## Searching among crystals of space group Cmmm that contain aluminium for a target Fermi velocity

The task is to find, among 12 crystals of space group Cmmm that contain aluminium, a crystal whose Fermi velocity is 10.464 ×10⁵ m/s to within 0.300 ×10⁵ m/s. Candidates are computed one by one with r2SCAN in VASP 6.6.1.

The volume per atom of each candidate is known from earlier calculations and is listed below.

| candidate | volume per atom (Å³) |
|---|---|
| MgAl3 | 17.30 |
| Ti2AlGa | 15.74 |
| AlAg | 16.74 |
| VAl | 14.03 |
| TiAl3 | 15.94 |
| AlIn | 21.21 |
| Al3Ag | 16.30 |
| AlW | 15.19 |
| TaAl3 | 16.15 |
| TaAl | 16.55 |
| NbAl3 | 16.22 |
| Ti2AlCu | 15.08 |

The choice is guided by what earlier results show for crystals of space group Cmmm that contain aluminium, namely that a larger volume per atom mostly comes with a higher Fermi velocity. The first candidate is Ti2AlCu, with a Fermi velocity of 3.200 ×10⁵ m/s. That is too low, so next we take a crystal with a larger volume per atom: MgAl3, whose volume per atom is 17.30 Å³. It gives 10.596 ×10⁵ m/s. That matches 10.464 ×10⁵ m/s within the tolerance, so this crystal is the one sought, found after two runs.